The aim is to find which of 9 crystals of space group P1 has a Debye temperature of 230.47 K, within 5.00 K. The Debye temperature is calculated for one candidate at a time with PET-OMat-S+D3(BJ) in UPET.

For each candidate, the mean nearest-neighbour distance was already available from earlier calculations:

| candidate | mean nearest-neighbour distance (Å) |
|---|---|
| AlGa2In3As6 | 2.502 |
| ZnCd8Hg3Se10S2 | 2.579 |
| Cd2GeSnAsP3 | 2.427 |
| Mg2Cd2HgTe2Se3 | 2.634 |
| Ga3InS6 | 2.284 |
| MgZn2HgSe2S2 | 2.406 |
| Mg3ZnTeSe3 | 2.531 |
| InCuTeS | 2.410 |
| Ga5SbAsP3 | 2.398 |

Earlier results for crystals of space group P1 show that those with a larger mean nearest-neighbour distance mostly have a lower Debye temperature. This was used to guide the choice of the next candidate.

We start with InCuTeS, which gives a Debye temperature of 215.10 K.

The result is below the target, so we choose a crystal with a smaller mean nearest-neighbour distance, namely Ga5SbAsP3 (2.398 Å). It gives 353.94 K.

Because this is too high, we move to a larger mean nearest-neighbour distance and calculate MgZn2HgSe2S2, whose mean nearest-neighbour distance is 2.406 Å. This gives 233.93 K.

This is within the tolerance, and the search ended after three runs with this crystal.